I want to find which of 12 crystals that contain sulfur has a minimum direct gap of 1.6 eV, within 0.1 eV. I calculate the minimum direct gap one candidate at a time with B3PW91 in PySCF. The geometries come from an earlier relaxation with PBE. The mean atomic mass is already known for every candidate and is listed below.

| candidate | structure | mean atomic mass (u) |
|---|---|---|
| Cd2HgS3 | Imm2 | 86.9 |
| ZnS | wurtzite | 48.7 |
| Hg2Pb2Se3S | Pm | 135.6 |
| Sc2GeS4 | I-4m2 | 41.5 |
| Tl3SbS3 | R3m | 118.7 |
| Cd4Te2SeS | Pm | 102.0 |
| PbS | rock salt | 119.6 |
| ZnS | P6_3mc | 48.7 |
| ZnS | zinc blende | 48.7 |
| Pb2SeS | Pmmn | 131.4 |
| CaS | rock salt | 36.1 |
| PbSnS2 | R-3m | 97.5 |

For crystals that contain sulfur, earlier results suggest that the minimum direct gap is mostly smaller when the mean atomic mass is higher. I pick the next candidate with this in mind.

The first candidate is Sc2GeS4, and its minimum direct gap comes out as 2.3 eV.

That is too high, so I take a crystal with a higher mean atomic mass: ZnS (wurtzite), with 48.7 u. It gives 3.4 eV.

ZnS (wurtzite) did not behave as the rule of thumb predicts and moved the value away from the target. I conclude that the mean atomic mass is not everything and continue. To bring the value down I go to a higher mean atomic mass: Cd4Te2SeS at 102.0 u gives 1.1 eV.

Going by a straight line through the last two results, the target lies near a mean atomic mass of 90.4 u. The closest remaining candidate is Cd2HgS3, at 86.9 u, which gives 1.6 eV.

That matches the target of 1.6 eV, so the search ends here after four runs.